At which biaxial strain in the (001) plane does SnSiO4 (P2_1/c) reach an in-plane stress of -8.5 GPa, to within 1.0 GPa? This is settled by rigid-ion Morse calculations run in LAMMPS 22 Jul 2025. Only -2.4, -1.2, +1.2 and +2.4 % are available as settings for the runs.

The search starts at -1.2 %, which gives -6.0 GPa.
With the value too high and the fact that more stretching needs more tensile stress, -2.4 % is the next setting to run. It yields -12.8 GPa.
Between the neighbouring settings -2.4 % and -1.2 % the result passes -8.5 GPa, but neither run lands within tolerance. Best available is -1.2 % (-6.0 GPa). Interpolating linearly gives about -1.6 %.